At which thickness of a film with (111) faces does Ag2O (Pn-3m) have a minimum direct gap of 0.891 eV? We accept a deviation of 0.020 eV. The calculations use r2SCAN in the unnamed code. The crystal structures were relaxed beforehand with another method, PBEsol. The available settings are 5.4, 8.1, 10.9 and 13.6 Å. No other values can be used.

At 8.1 Å, the first run gives 0.787 eV.

Too low. With only one run, the direction is unknown. So we try 10.9 Å next and get 0.625 eV.

Wrong direction. We go to the other side, to 5.4 Å, and get 0.895 eV.

This is close enough to 0.891 eV. We stop after three runs.